We want to find the strain along [100] under uniaxial stress at which the volume per atom of VTeO4 (P2_1/c) reaches 13.108 Å³, within 0.030 Å³. To answer this, we run calculations with PBE in VASP 6.6.1. The calculations are possible at 0, +1.5, +3 and +4.5 % and at no other setting.

We start at 0 % and obtain 13.061 Å³. The current value is too low, and stretching a crystal usually gives it more volume. The next setting is therefore +1.5 %. It returns 13.188 Å³. The target of 13.108 Å³ lies between the results for 0 % and +1.5 %, two neighbouring settings, but neither result falls within the tolerance. The closest is 0 %, with 13.061 Å³. A straight line between the two results reaches the target at about +0.6 %.